Out of 10 crystals of three elements, we want the one with an elastic constant C13 of 36 GPa, within 4 GPa. Candidates are calculated in turn with SevenNet-0, using SevenNet.

For each candidate, the volume per atom is already known from earlier calculations, as listed here.

```
candidate         volume per atom (Å³)
Ca2PbCl6 (P-3m1)                  26.9
TiSiC2 (R3m)                      11.7
NbMnFe4 (P6_3mc)                  12.4
Al4AsP3 (R-3m)                    16.7
Al6Sb5As (P3m1)                   29.1
PrLuSn6 (P4/mmm)                  26.7
CoNiCu2 (I-4m2)                   11.4
Mg3Se2S (I-4m2)                   25.7
Co4GeP (P-6m2)                    11.1
HfTiN2 (P-6m2)                    10.7
```

In earlier results for crystals of three elements, the elastic constant C13 was mostly lower where the volume per atom was larger. This tells us which candidate to try next. The first calculation, for PrLuSn6, gives an elastic constant C13 of 51 GPa. Too high. We move to a larger volume per atom and take Al6Sb5As, with 29.1 Å³, which gives 37 GPa. This is the crystal we were after, found after two runs.